Search for the strain along [11-20] under uniaxial stress that gives AlN (wurtzite) the wanted minimum direct gap

Here the question is at what strain along [11-20] under uniaxial stress the minimum direct gap of AlN (wurtzite) comes to 4.127 eV within 0.008 eV, and it is answered by PBEsol calculations run in Quantum ESPRESSO 7.5. At -0.75, 0, +0.75 and +1.5 %, and at no other setting, runs could be performed.

Starting at 0 %, the calculation yields 4.076 eV. Because the value is too low and one point alone gives no direction, the next run is placed at +0.75 %. It yields 4.023 eV. The linear estimate based on the last two runs is about −0.72 %. Running at the nearest available setting, −0.75 %, yields 4.129 eV. With this value inside the tolerance, the search is complete.